Finding the pressure that gives CsLuTi2O6 (Amm2) a set minimum direct gap

Which pressure gives CsLuTi2O6 (Amm2) a minimum direct gap of 3.200 eV, within 0.010 eV? Each run is an r2SCAN calculation in GPAW. Runs are limited to 0, 1.5, 3, 4.5 and 6 GPa.

First run at 3 GPa: 3.301 eV.
The value is above the target, and the direction is not yet known. Second run at 4.5 GPa gives 3.244 eV.
The last two points put the target near 5.7 GPa on a straight line. Run at 6 GPa, the nearest available, gives 3.194 eV.
That is near enough to 3.200 eV, so the search ends after three runs.

All runs described above are listed below in the order in which they were made.

```
pressure (GPa)  minimum direct gap (eV)
3                                 3.301
4.5                               3.244
6                                 3.194
```